Pressure needed for a given density in La2BeSb2Te (P-6m2)

At what pressure is the density of La2BeSb2Te (P-6m2) equal to 4.840 g/cm³, within 0.030 g/cm³? r2SCAN calculations in VASP give the answer. Calculations can be done at 0, 1.5, 3 and 6 GPa and at no other setting.

The first run, at 0 GPa, gives 4.673 g/cm³. The value so far is too low. Since pressure raises the density, the next setting is 3 GPa. It gives 5.027 g/cm³.

A straight line through the last two runs reaches the target at about 1.4 GPa. The nearest available setting is 1.5 GPa, which gives 4.857 g/cm³. The result lies within the tolerance, so no further run is needed.